This entry searches 16 crystals that contain niobium for one with a density of states near the Fermi level of 0.945 states/eV per atom, within 0.030 states/eV per atom. Candidates are calculated one by one with PBEsol in ABINIT 10.8.3. The table below gives the volume per atom of every candidate. These values come from earlier calculations.

| candidate | structure | volume per atom (Å³) |
|---|---|---|
| Nb3W5 | Im-3m | 16.282 |
| TaNbC2 | P-6m2 | 11.338 |
| NbWMo2 | C2/m | 15.908 |
| NbW3 | Cmmm | 16.078 |
| BaSrZrNbO6 | F-43m | 13.790 |
| TiNbN2 | P-6m2 | 10.102 |
| K2NbRuO6 | Fm-3m | 11.998 |
| TaNbMo2 | Cmm2 | 16.391 |
| NbAg | CsCl type | 17.397 |
| NbB2 | P6/mmm | 9.115 |
| Nb2GaC | P6_3/mmc | 14.196 |
| TiNbC2 | P4/mmm | 10.510 |
| NbN | WC type | 10.663 |
| Ta3Nb | Fm-3m | 17.641 |
| NbSi2 | P6_222 | 14.382 |
| ScHf2Nb | Pmm2 | 20.777 |

In earlier data on crystals that contain niobium, candidates whose volume per atom is larger mostly also have a density of states near the Fermi level that is higher. The next pick relies on this.

1. Starting with K2NbRuO6 gives a density of states near the Fermi level of 0.517 states/eV per atom.
2. Too low. Next is a crystal with a larger volume per atom, TaNbMo2 at 16.391 Å³. Result: 0.643 states/eV per atom.
3. That is too low. So the next candidate has a larger volume per atom: ScHf2Nb, with 20.777 Å³. It gives 0.933 states/eV per atom.

This is the one that was looked for, with the target of 0.945 states/eV per atom met.